**How the thickness of a film with (110) faces controls the minimum direct gap of InP (zinc blende)**

The task is to find the thickness of a film with (110) faces at which InP (zinc blende) has a minimum direct gap of 0.955 eV, to within 0.040 eV, using calculations with PBEsol in VASP. For this task, the runs have been set up at 4.2, 8.3, 12.5 and 16.6 Å and at no other settings.

Our first run is at 12.5 Å, and it comes out at 1.083 eV. Because the result is too high and a single run says nothing about the direction, we add a run at 8.3 Å. The result is 1.282 eV.

That moved us away from the target, so the next run is on the other side, at 16.6 Å. It gives 0.974 eV. The result is within the accepted tolerance, so we can stop.